Search across 9 crystals of space group Pm-3m. Target mean nearest-neighbour distance: 2.5571 Å ± 0.0300 Å. Each candidate is run with PET-OMAD-S+D3(BJ) in UPET 0.3.1.

Available beforehand: mean atomic mass for every candidate.

| candidate | mean atomic mass (u) |
|---|---|
| Sr3MgO4 | 43.9 |
| Sr3SbN | 79.7 |
| Sr4SeS3 | 65.7 |
| Mg3ZnO4 | 25.3 |
| BaB6 | 28.9 |
| Sr4SO3 | 53.8 |
| Sr4S3O | 57.8 |
| Mg4Se3S | 45.8 |
| Ca3PCl3 | 36.8 |

The choice follows a trend seen before in crystals of space group Pm-3m. A higher mean atomic mass there mostly means a larger mean nearest-neighbour distance.

Run 1, Mg3ZnO4: 2.0988 Å. The result is below target, so Mg4Se3S, with a higher mean atomic mass of 45.8 u, is next. It gives 2.6562 Å. The last two points, joined by a straight line, reach the target at mean atomic mass ≈ 42.2 u. Next Sr3MgO4 (43.9 u): 2.4647 Å. After three runs, the search stops here. The trend in the results and the search rule place the wanted mean atomic mass between 43.9 u and 45.8 u, and no untried crystal has a value there. The nearest was Sr3MgO4's, at 2.4647 Å.